For TaP (I4_1md), we want to find the biaxial strain in the (100) plane at which the volume per atom comes to 14.953 Å³, within 0.060 Å³. We answer this with calculations using MACE-MPA-0 in MACE 0.3.16. The settings available to us are limited to -3, -1.5, 0, +1.5 and +3 %, so the search has to stay within these values.

Our first calculation is at 0 %, and the result is 15.502 Å³. Let us use what we know from physics. The current value is too high, and stretching a crystal usually gives it more volume. That points us toward -3 %, and the calculation gives 14.937 Å³. This is within the tolerance, so we stop. In total the search needed two runs.